We look for a band gap of 1.266 eV, within 0.100 eV, among 15 crystals that contain zinc. One crystal is calculated at a time. The method is r2SCAN, and the program is VASP. The table below gives the known mean atomic mass of every candidate.

| candidate | mean atomic mass (u) |
|---|---|
| MgZnGa4O8 (F-43m) | 35.47 |
| Zn5CdSe4S2 (R3) | 68.28 |
| Ca3ZnSe4 (Pm-3m) | 62.69 |
| ZnSnS2 (Pmmm) | 62.05 |
| Zn4SeS3 (P-43m) | 54.58 |
| MgZn4Te5 (R3m) | 92.38 |
| Ba2ZnMoO6 (Fm-3m) | 53.20 |
| ZnBeCd3Te4Se (C222) | 100.10 |
| MgZn4Hg3S8 (R3m) | 71.50 |
| Zn7HgTe8 (Pm) | 104.94 |
| Mg2ZnCdS2O2 (Pm) | 40.31 |
| ZnWPb2O6 (Fm-3m) | 75.96 |
| ZnGa2As2 (Cmmm) | 70.93 |
| ZnSnTe2 (P-3m1) | 109.82 |
| Mg4ZnSe2S3 (Imm2) | 41.67 |

The choice of candidate relies on earlier results for crystals that contain zinc. In those results, the band gap is mostly smaller where the mean atomic mass is higher.

1. The first candidate is MgZnGa4O8. Its band gap comes out as 3.544 eV.
2. The value exceeds the target. The search moves to a higher mean atomic mass. ZnWPb2O6 has 75.96 u and gives 3.023 eV.
3. The result is above the target. The next candidate should have a higher mean atomic mass. That is ZnSnTe2, at 109.82 u, which gives 0.000 eV.
4. From a straight line through the last two results, the mean atomic mass should be about 95.64 u. MgZn4Te5, with 92.38 u, is the nearest one left. It gives 1.829 eV.
5. By a straight line through the last two results, the target lies near a mean atomic mass of 97.75 u. The next candidate is ZnBeCd3Te4Se, with 100.10 u. It gives 1.405 eV.
6. A linear estimate from the last two results points to a mean atomic mass near 102.63 u. The closest remaining candidate is Zn7HgTe8 (104.94 u). Its result is 1.272 eV.

This crystal reaches 1.266 eV within the tolerance. The search stops here.